**Which biaxial strain in the (100) plane gives AlGaIn2Sb4 (Pm) the wanted density**

I looked for the biaxial strain in the (100) plane that gives AlGaIn2Sb4 (Pm) a density of 5.314 g/cm³, allowing 0.008 g/cm³ either way. The calculations use PET-OMAD-S in UPET. The available runs cover -1.6, -0.8, 0, +0.8 and +1.6 % and nothing in between.

At -0.8 % the result is 5.391 g/cm³. With the value too high, I used what is known from physics: stretching a crystal usually lowers its density. That pointed me to +0.8 %, and the run gave 5.314 g/cm³. That is within the tolerance, so I ended the search here after two runs.